## Crystals that contain aluminium: locating a crystal with a prescribed formation energy

We searched 12 crystals that contain aluminium for a crystal whose formation energy equals -1.167 eV/atom to within 0.050 eV/atom, calculating one candidate at a time with PBEsol in VASP.

For each candidate, the volume per atom was already available from earlier calculations and is listed here.

```
candidate      structure  volume per atom (Å³)
BaMn2Al2          I4/mmm                  21.5
AlGaAg2Se4           I-4                  24.2
Y2AlGa2N5             Cm                  11.9
ScAl2GaN4           P3m1                  11.6
AlAsS4               I-4                  23.3
AlIn2BSbAs3           Cm                  24.3
Ti4AlInN2          P-3m1                  13.5
AlIn6Sb7             R3m                  33.9
Al2Ga3InAs4N2         Cm                  18.8
Li3Al2              R-3m                  15.9
Al2B3N5               Cm                   8.8
TiTaAl3Co3          R-3m                  13.2
```

For crystals that contain aluminium, previous results indicated that a larger volume per atom was mostly accompanied by a higher formation energy. This trend was used to choose the next candidate. The search began with Y2AlGa2N5, which gave -0.969 eV/atom. The result was too high, so a crystal with a smaller volume per atom was chosen next: Al2B3N5, with a volume per atom of 8.8 Å³. It gave -1.142 eV/atom. This value agreed with the target of -1.167 eV/atom within the tolerance, and the crystal was taken as the one sought.